Finding the biaxial strain in the (001) plane that gives Si2Ge2SnC (I-4m2) a chosen density

At which biaxial strain in the (001) plane does the density of Si2Ge2SnC (I-4m2) reach 4.909 g/cm³, within 0.009 g/cm³? This section answers the question with r2SCAN calculations in the unnamed plane-wave code. You may choose only among -1.6, -0.8, 0, +0.8 and +1.6 %, since no other settings can be run.

As a starting point, we take 0 %. The result is 4.819 g/cm³. We know that stretching a crystal usually lowers its density. With the current value too low, this points to -0.8 % as the next setting, which gives 4.864 g/cm³. A straight line through the last two runs reaches the target at about -1.60 %. The nearest available setting is -1.6 %, which gives 4.906 g/cm³. This meets the tolerance, and the search finishes.

For reference, the following table collects every run from this section in the order they were made.

| strain (%) | density (g/cm³) |
|---|---|
| 0 | 4.819 |
| -0.8 | 4.864 |
| -1.6 | 4.906 |